Sought among 11 crystals that contain magnesium: a minimum direct gap of 3.59 eV, within 0.07 eV. Candidates are calculated one at a time with GLLB-SC in GPAW 26.7.0. Crystal structures relaxed with PBE before these calculations. Already known mean atomic mass per candidate:

| candidate | structure | mean atomic mass (u) |
|---|---|---|
| BaSrMg4P4 | P-3m1 | 45 |
| Mg3Zn2O5 | C2/m | 28 |
| MgZnO2 | Pmn2_1 | 30 |
| MgZnO2 | Cm | 30 |
| BaMgTeSe | R3m | 92 |
| Mg4Te2SeS | Pm | 58 |
| MgCdS2 | R-3m | 50 |
| MgZn7S8 | P3m1 | 46 |
| MgZn2O3 | Cm | 34 |
| MgZn3O4 | I-42m | 36 |
| MgGeO3 | C2/m | 29 |

For crystals that contain magnesium, earlier results link a higher mean atomic mass mostly to a smaller minimum direct gap. The choice of candidates follows this.

Starting with MgZnO2 (Pmn2_1): minimum direct gap 4.01 eV. The value is above the target, so the next candidate has a higher mean atomic mass. This is BaSrMg4P4 (45 u), which gives 2.99 eV. A straight line through the last two results gives a mean atomic mass of about 36 u. The nearest candidate left, MgZn3O4 with 36 u, gives 3.19 eV. Since the target is undershot, the next candidate is MgZn2O3, whose mean atomic mass is lower at 34 u, and it returns 3.54 eV. Match found after four runs: this crystal meets 3.59 eV within tolerance.